## Target lattice parameter b for Al4SbAsP2 (Pmm2): search over pressure

Calculations with PBEsol in GPAW are used to determine the pressure at which the lattice parameter b of Al4SbAsP2 (Pmm2) equals 7.83 Å, within 0.01 Å. Calculations are available only at the following settings: 0, 2, 4 and 8 GPa.

At 0 GPa, the first run yields 8.06 Å. It is known that pressure usually shortens the lattice parameters. As the value was too high, the search moved to 4 GPa, and the result was 7.93 Å. From a straight line through the two latest runs, the target lies at about 7.1 GPa. The nearest setting available is 8 GPa. It gives 7.83 Å. This is within the tolerance, and the search was stopped after three runs.